**Screening crystals that contain molybdenum by volume per atom**

We calculate the volume per atom of 11 crystals that contain molybdenum with r2SCAN in VASP 6.6.1, one candidate at a time, until one comes within 0.200 Å³ of 10.330 Å³. Each candidate's mean atomic mass is available from the outset and is listed below.

```
candidate	structure	mean atomic mass (u)
Hf3WMo2N6	P-62m	82.9
V2WMoO8	P1	42.5
V2FeMo	Heusler	63.4
TaNbMo2As8	P1	88.8
W2Mo	Cmme	154.5
W6Mo	R-3	171.3
W3MoSi6Ge2	Pm	80.1
WMoSO3	Amm2	60.0
W3MoSi6Ge2	C2/m	80.1
NbMo3N4	P-6m2	54.6
Ta3Mo3C2N	P3	96.5
```

The search draws on a trend seen in earlier results for crystals that contain molybdenum: a higher mean atomic mass mostly comes with a larger volume per atom.

To begin, we calculate Ta3Mo3C2N and obtain 13.003 Å³. Too high, so we pick a candidate with a lower mean atomic mass. NbMo3N4 has 54.6 u and gives 10.202 Å³. This is the crystal we were looking for, and the search ends here.